Finding the biaxial strain in the (0001) plane that gives SnC (P6_3mc) a target effective hole mass

We look for the biaxial strain in the (0001) plane at which SnC (P6_3mc) has an effective hole mass of 0.152 mₑ, within 0.005 mₑ, using PBEsol calculations in VASP. Calculations are available only at the following settings: 0, +1.2, +2.4 and +3.6 %.

At +1.2 %, the result is 0.188 mₑ.

The value is above the target, but the direction is not yet known, so we try +2.4 %. This gives 0.162 mₑ.

Moving further in the same direction, to +3.6 %, gives 0.135 mₑ.

No setting meets the tolerance. The target of 0.152 mₑ lies between the results for the neighbouring settings +2.4 % and +3.6 %, but neither is close enough. The nearer one is +2.4 %, with 0.162 mₑ. A straight line between the two results reaches the target at about +2.8 %.